Dependence of the lattice parameter a of Si2CO6 (C2) on pressure

At which pressure does the lattice parameter a of Si2CO6 (C2) come to 7.5939 Å, within 0.0100 Å? We answer this with MACE-MPA-0 calculations in MACE 0.3.16. Calculations are available only at 0, 2.5, 5 and 10 GPa.

We begin at 0 GPa, which gives 7.6818 Å. It is known that pressure usually shortens the lattice parameters. As the result was too high, the search moved to 5 GPa and obtained 7.5213 Å. Drawing a straight line through the last two results gives about 2.7 GPa for the target. At 2.5 GPa, the nearest setting available, the result is 7.5933 Å. The result meets the target of 7.5939 Å within the tolerance, ending the search after three runs.